To find the biaxial strain in the (0001) plane that brings the in-plane stress of NaNO3 (R-3c) to 0.69 GPa (within 0.10 GPa), a series of PBE+D3 calculations was run in CP2K 2026.2. Only the following settings can be checked: -2.4, -1.2, +1.2 and +2.4 %.

Starting at +2.4 % yields 1.40 GPa.

Current result: too high. It is known that more stretching needs more tensile stress. That points to +1.2 %, which gives 0.71 GPa. Since this is within tolerance, the search ends after two runs.